# Search over biaxial strain in its plane for a target work function in ZrSnTe2Se2 (single layer)

The question for this part of the work was at what biaxial strain in its plane the work function of ZrSnTe2Se2 (single layer) comes to 5.57 eV, within 0.02 eV. We answered it with PBE calculations in VASP 6.6.1. The calculations could only be carried out at -1.2, 0, +1.2 and +2.4 %, so the answer has to be read from these settings.

We began at 0 % and obtained 5.52 eV. Since the value was below the target and one run alone gave no indication of direction, we tried +1.2 % next and obtained 5.61 eV. With the neighbouring settings 0 % and +1.2 % bracketing the target of 5.57 eV but neither result within the tolerance, the search concluded without success. Of the two, +1.2 % came nearest, at 5.61 eV. Linear interpolation between them gives an estimate of about +0.7 %.